Selecting one of the crystals of space group Cm by its formation energy

Target: a formation energy of -1.869 eV/atom, within 0.090 eV/atom. Candidates: 11 crystals of space group Cm. Each is calculated with SevenNet-0+D3(BJ) in SevenNet, one at a time. For each candidate, the volume per atom from earlier calculations is shown in the table.

\begin{tabular}{lr}
\hline
candidate & volume per atom (Å³) \\
\hline
Al2InAs2P & 23.5 \\
Bi4TeSe5 & 29.3 \\
AlGaS3 & 18.8 \\
Al4SbAs3 & 24.1 \\
Mg2Zn2SiGeO8 & 11.4 \\
Ga2In2SeS3 & 24.7 \\
AlGaO3 & 10.1 \\
HfSnO4 & 14.5 \\
Sc2AlGaO6 & 11.1 \\
Mn2Cd2Te3Se & 30.9 \\
TaBi2SbO8 & 13.7 \\
\hline
\end{tabular}

For crystals of space group Cm, a larger volume per atom mostly goes with a higher formation energy. The choice of candidate follows this.

First candidate: Mn2Cd2Te3Se. Result: -0.272 eV/atom. The value is above the target, so we pick a smaller volume per atom. Al2InAs2P has 23.5 Å³ and gives -0.386 eV/atom. Too high. Next is TaBi2SbO8, whose volume per atom is smaller at 13.7 Å³. The result is -1.899 eV/atom. This meets the target of -1.869 eV/atom. The search ends here.